The aim is to set the thickness of a film with (110) faces so that MnAl (P4/mmm) reaches a net spin moment per atom of 1.207 μB, to within 0.001 μB. Calculations with PBEsol in VASP are used for this. The available settings are 3.9, 7.7, 11.6 and 15.5 Å. No others can be run.

The first run is at 11.6 Å. It gives 1.204 μB. The value is below the target. To find out which way to move, we add a run at 3.9 Å. This gives 1.273 μB. The target lies between the results at 3.9 Å and 11.6 Å. So the next run is at 7.7 Å, between the two. It gives 1.207 μB. This meets the target of 1.207 μB. We stop here.